Which of these 13 crystals that contain germanium has a longitudinal speed of sound of 7.50 km/s, within 0.20 km/s? To answer that, the candidates were calculated one at a time with SevenNet-l3i5 in SevenNet 0.13.0. Here is the mean nearest-neighbour distance of each candidate, taken from earlier calculations:

| candidate | structure | mean nearest-neighbour distance (Å) |
|---|---|---|
| Al2Ga2GeO8 | C2/m | 1.864 |
| Zn4CdGeO6 | Cm | 1.995 |
| MgCo4Ge | P-6m2 | 2.394 |
| GeSnTeSe | R3m | 2.863 |
| Mg2GeSnO6 | R3 | 1.977 |
| Cd4Si3GeAs4P4 | P1 | 2.388 |
| Ge9Pb | Imm2 | 2.519 |
| CdGeN2 | R3m | 1.948 |
| ZrGeN2 | R-3m | 2.315 |
| HfGeO4 | Cmmm | 1.956 |
| SiGe5 | P2/m | 2.444 |
| Sc2GeTe2Se2 | R-3m | 2.685 |
| ZrHfTiGeO8 | P2 | 1.943 |

The choice is guided by earlier results for crystals that contain germanium: in those, a larger mean nearest-neighbour distance mostly came with a lower longitudinal speed of sound.

I started with Zn4CdGeO6, which gives 4.87 km/s. This is less than the target, which points toward a smaller mean nearest-neighbour distance. ZrHfTiGeO8, with 1.943 Å, gives 6.50 km/s. Since the value falls short, the next candidate is Al2Ga2GeO8, whose mean nearest-neighbour distance of 1.864 Å is smaller. The result is 7.57 km/s. This is close enough to the target of 7.50 km/s, so the search ends here, after three runs.